## A survey of films with (11-20) faces for a chosen surface energy

Which of 10 films with (11-20) faces has a surface energy of 0.528 J/m², within 0.040 J/m²? The surface energy is determined for one candidate at a time with SevenNet using SevenNet-l3i5+D3(BJ).

As a starting point, the mean nearest-neighbour distance of every candidate is available from earlier calculations, and these values are given in the following table.

```
candidate           crystal structure    film  mean nearest-neighbour distance (Å)
Sr2NF(11-20)                     R-3m   5.7 Å                                2.474
AlCuNCl(11-20)                   P3m1   4.9 Å                                1.935
Al2In3As3P2(11-20)                R3m   8.3 Å                                2.469
WN2(11-20)                      P-6m2   5.8 Å                                1.578
AlInCdO4(11-20)                   R3m   6.7 Å                                1.975
RbSbF6(11-20)                     R-3  11.6 Å                                2.042
InN(11-20)                   wurtzite   9.0 Å                                2.130
CuScO2(11-20)                P6_3/mmc   4.8 Å                                1.883
MgZnSe2(11-20)                    R3m   8.2 Å                                2.450
Ba2PCl(11-20)                    R-3m   4.6 Å                                3.041
```

The choice of candidates was guided by earlier results for films with (11-20) faces, in which a larger mean nearest-neighbour distance is mostly accompanied by a lower surface energy.

CuScO2(11-20) is taken as the first candidate and yields 1.414 J/m². The value lies above the target, which points to a candidate whose mean nearest-neighbour distance is larger. For MgZnSe2(11-20), with 2.450 Å, the result is 0.615 J/m². On a linear estimate from the two latest results, the target corresponds to a mean nearest-neighbour distance of roughly 2.512 Å, so Sr2NF(11-20) (2.474 Å), the closest of those left, is calculated next and yields 1.222 J/m². The result for Sr2NF(11-20) has moved away from the target, contrary to the rule of thumb, so the mean nearest-neighbour distance is evidently not all that matters. As the result exceeds the target, the search turns to a crystal with a larger mean nearest-neighbour distance, namely Ba2PCl(11-20) (3.041 Å), and obtains 0.548 J/m². As this result meets the target within the tolerance, this crystal is the one being looked for, and the search was complete after four runs.